Setting the density of ScN (P6_3/mmc) by adjusting the biaxial strain in the (0001) plane

The question here is at which biaxial strain in the (0001) plane the density of ScN (P6_3/mmc) reaches 3.761 g/cm³, to within 0.009 g/cm³. We answer it with LDA calculations in VASP. Any answer must be taken from the settings that can actually be run, which are -1.5, -0.75, 0, +0.75 and +1.5 %.

A first calculation at 0 % yields 3.801 g/cm³. The current value is too high. It is known that stretching a crystal usually lowers its density, so +1.5 % is the sensible next step. The run at +1.5 % gives 3.714 g/cm³. Drawing a straight line through the last two results puts the target at roughly +0.69 %. We therefore run at +0.75 %, the closest setting available, and get 3.757 g/cm³. That is within the tolerance, and the search is complete.